We wanted to find the pressure at which GeO2 (rutile) had a minimum direct gap of 2.70 eV, give or take 0.04 eV. For that we ran PBE in FLEUR MaX-R8.1. The geometries came from an earlier relaxation with LDA. Only the settings 0, 4, 8, 12 and 16 GPa are admissible for the calculations.

We started at 0 GPa and got 1.93 eV. That first run, at the outermost setting, gave a value that was too low. Nothing lay past it, so we went the other way to 4 GPa, and the result was 2.13 eV. Going by a straight line through the two latest results, the target sat at roughly 15.4 GPa. The closest setting on offer was 16 GPa, which came out at 2.69 eV. That landed within the tolerance, which ended the search.